Screening crystals that contain hafnium by Young's modulus

Candidates: 13 crystals that contain hafnium. Target Young's modulus: 231 GPa, within 10 GPa. Method: PET-OMat-S in UPET, one candidate at a time.

Earlier calculations supply the volume per atom for each candidate. The table below gives them.

| candidate | volume per atom (Å³) |
|---|---|
| Hf5TiCr2N8 (I4/mmm) | 10.90 |
| Hf2Ti5N7 (C2/m) | 10.29 |
| HfW5N6 (P-6m2) | 10.47 |
| Hf2Nb2AlN5 (I4/mmm) | 10.91 |
| HfSi5N8 (R-3m) | 9.35 |
| HfSi4GeN8 (P1) | 10.91 |
| HfNbAs4 (Cm) | 19.35 |
| HfCo2WSi2 (Pmc2_1) | 13.44 |
| HfTi2CN2 (P3m1) | 10.58 |
| HfTiRu4Si4 (P4/mmm) | 15.38 |
| Zr3Hf3C2N2 (Pm) | 14.80 |
| ZrHf3Si4Ge4 (C222) | 17.20 |
| HfMoN2 (P312) | 11.04 |

Earlier results for crystals that contain hafnium show a trend. Those with a larger volume per atom mostly have a lower Young's modulus. This guides the choice.

Candidate one is Hf2Ti5N7. Result: 358 GPa. The value lies above the target. A candidate with a larger volume per atom is needed. Zr3Hf3C2N2, at 14.80 Å³, gives 232 GPa. This is the crystal that was looked for. The search took two runs.